## Finding the biaxial strain in the (001) plane at which Cu2ZnSnS4 (I-4) reaches a target volume per atom

For Cu2ZnSnS4 (I-4), we searched for the biaxial strain in the (001) plane yielding a volume per atom of 19.79 Å³ within 0.02 Å³, with each run calculated at the PBEsol level in SIESTA. Runs can be carried out only at -1.6, -0.8, 0, +0.8 and +1.6 %, with no intermediate settings.

A first calculation at 0 % gives a value of 19.58 Å³. It is known that stretching a crystal usually gives it more volume. As the value reached so far is too low, the search moves to the side this points to, where +0.8 % gives 19.68 Å³. From a straight line through the last two points, the target should lie at roughly +1.68 %. The run at +1.6 %, the nearest setting available, yields 19.78 Å³. Since this is within the tolerance, the search is complete after three runs.